For NiCl2 (R-3m), we seek the biaxial strain in the (0001) plane that yields a mean nearest-neighbour distance of 2.3595 Å to within 0.0010 Å, by means of PBE+D3(BJ) calculations in VASP 6.6.1. The settings considered here are limited to -3, -2, -1 and 0 %.

A first run is performed at −1 % and gives 2.3748 Å.

The present value is too high. Because stretching a crystal usually moves its atoms apart, the appropriate next setting is −3 %, and this yields 2.3588 Å.

The target is reproduced within the tolerance, and the search terminates at this point.

Interpolation indicates that exactly 2.3595 Å corresponds to roughly −2.91 %.